## Dependence of the band gap of GaIn3P4 (Amm2) on biaxial strain in the (001) plane

Calculations with PBEsol in VASP were used to establish at which biaxial strain in the (001) plane the band gap of GaIn3P4 (Amm2) comes to 0.38 eV, with a tolerance of 0.01 eV. Of all conceivable settings, runs are possible only at 0, +0.75, +1.5 and +2.25 %.

The search was started at 0 %, where a value of 0.54 eV was obtained. The first run was made at the extreme end of the available settings, and its result was too high. Only settings on one side therefore remain, and +0.75 % was taken next. It gave 0.53 eV.

The last step went in the right direction but not far enough, so the next run was made further on, at +1.5 %. It gave 0.46 eV. Joining the last two results by a straight line puts the target at roughly +2.36 %. At +2.25 %, the nearest available setting, the result was 0.38 eV. The target of 0.38 eV is thereby met within the tolerance, and the search was stopped.